The question considered is which pressure brings the volume per atom of Al2Ni5Pt (R-3m) to 11.63 Å³, with a tolerance of 0.02 Å³. It is answered by PBEsol calculations in SIESTA. Calculations are available only at the following settings: 0, 2, 4 and 6 GPa.

The search begins at 4 GPa, where the result is 11.52 Å³.
As pressure lowers the volume per atom, and the value obtained so far was too low, the search continued with 2 GPa. The result was 11.63 Å³.
As the result falls within the tolerance, the search is complete.